**Screening films with (11-20) faces that contain oxygen for a target surface energy**

Using SevenNet 0.13.0 with SevenNet-0+D3(BJ), I went through 14 films with (11-20) faces that contain oxygen one at a time to find one with a surface energy of 1.448 J/m², within 0.060 J/m².

For each candidate, the mean nearest-neighbour distance from earlier calculations is as follows.

```
candidate         crystal structure    film  mean nearest-neighbour distance (Å)
LiBiO3(11-20)                  R-3c  10.8 Å                                 1.96
Ga2CuAgO4(11-20)              P-6m2   4.5 Å                                 1.88
NaYSO(11-20)                   P3m1   6.4 Å                                 2.20
LiNbO3(11-20)                   R3c  10.4 Å                                 1.90
AlGaO3(11-20)                   R3c   9.8 Å                                 1.86
MgZnO2(11-20)                  P3m1   4.9 Å                                 1.92
CaHfO2F2(11-20)                 R3m   7.4 Å                                 2.09
LiTaO3(11-20)                   R3c   7.7 Å                                 1.91
KBrO3(11-20)                    R3m   8.9 Å                                 1.91
NaRhO2(11-20)                  R-3m   6.2 Å                                 2.09
Cs2O(11-20)                    R-3m  18.6 Å                                 2.74
ZnGaTlO4(11-20)                 R3m   8.5 Å                                 1.98
Al2O3(11-20)                    R-3   7.2 Å                                 1.81
La2SeO2(11-20)                P-3m1   4.0 Å                                 2.39
```

Past results on films with (11-20) faces that contain oxygen point one way. A larger mean nearest-neighbour distance usually comes with a lower surface energy, and that helps decide what to try. Starting with LiTaO3(11-20), the calculated surface energy is 1.563 J/m². The result is above the target, so the next candidate should have a larger mean nearest-neighbour distance. LiBiO3(11-20) has 1.96 Å and comes out at 1.224 J/m². That's too low, so next is a crystal with a smaller mean nearest-neighbour distance: MgZnO2(11-20), at 1.92 Å. It gives 1.464 J/m². That is the one. Finished after three runs.